**Volume per atom of NaBH4O4 (P2_1/c) as a function of pressure**

The aim is to find the pressure at which NaBH4O4 (P2_1/c) has a volume per atom of 8.189 Å³ within 0.020 Å³, using PET-OMAD-S+D3(BJ) calculations in UPET. Runs are available only at 0, 0.5, 1 and 2 GPa.

We begin at 2 GPa and obtain 7.788 Å³. The last result is too low. Given that pressure lowers the volume per atom, the search continues with 1 GPa. The result there is 7.973 Å³.

A straight line through the last two runs reaches the target at about -0.17 GPa. The nearest available setting, 0 GPa, gives 8.197 Å³. This is within the tolerance, and the search ends.